### Share of C replaced by N and the volume per atom of HfC (rock salt)

Question: at which share of C replaced by N does the volume per atom of HfC (rock salt) reach 12.558 Å³, within 0.040 Å³? Answered by calculations with PBE in Quantum ESPRESSO 7.5. Only the settings 0, 25, 50, 75 and 100 % are available for calculation.

First result, at 75 %, is 11.926 Å³.

Below the target, with no direction known from a single run. Run 2, at 25 %: 12.367 Å³.

The last two runs, joined by a straight line, put the target near 3 %. Run at 0 %, the closest available: 12.584 Å³.

This is close enough to the target, and the search ends here after three runs.